The biaxial strain in the (111) plane that gives CsCdF3 (cubic perovskite) a chosen density

We seek the biaxial strain in the (111) plane for which the density of CsCdF3 (cubic perovskite) equals 5.16 g/cm³ within 0.01 g/cm³. The calculations are done with PET-OMat-S using UPET 0.3.1. Calculations could be carried out at 0, +1, +2 and +3 % and at no other settings.

The starting point is 0 %. It gives 5.29 g/cm³. The value obtained so far is too high. Since stretching a crystal usually lowers its density, the search moves to +2 %. This run gives 5.18 g/cm³. The target has not yet been reached in this direction. We go on to +3 %. The result is 5.13 g/cm³. The settings +2 % and +3 % are neighbours, and their results bracket the target of 5.16 g/cm³. Both results miss the tolerance. The closest result, 5.18 g/cm³, comes from +2 %. Interpolating linearly between the two gives an estimate of about +2.4 %.